## Candidates for a given elastic constant C33 from crystals of space group P4mm that contain tungsten

Among 9 crystals of space group P4mm that contain tungsten, which one has an elastic constant C33 of 287.7 GPa? The tolerance is 10.0 GPa. Candidates are calculated one after another with PET-OMat-S in UPET. For each candidate, the formation energy is already available from earlier calculations. These values are collected in the following table.

| candidate | formation energy (eV/atom) |
|---|---|
| V2CrWN2 | -0.6653 |
| NbWSi3Ge | -0.3116 |
| Ta2CrWN2 | -0.7536 |
| NbAlRhW | -0.2468 |
| TiTaAlW | -0.2291 |
| Nb2CrWN2 | -0.6831 |
| AlNiCuW | -0.1337 |
| VCr2WN2 | -0.4696 |
| NbCrW2AsP | -0.1336 |

For crystals of space group P4mm that contain tungsten, earlier results link the formation energy and the elastic constant C33. Where the formation energy is higher, the elastic constant C33 is mostly lower. This guides the selection.

1. The calculation for NbWSi3Ge comes first. It yields 376.8 GPa.
2. This is too high. A crystal with a higher formation energy is next: AlNiCuW, with -0.1337 eV/atom. It gives 208.4 GPa.
3. The target is estimated at a formation energy of about -0.2175 eV/atom by a straight line through the last two points, and TiTaAlW, with -0.2291 eV/atom, is the closest remaining choice. It gives 233.7 GPa.
4. This is too low. A crystal with a lower formation energy is next: NbAlRhW, with -0.2468 eV/atom. It gives 289.9 GPa.

This is the crystal that was looked for. No further candidates need to be checked.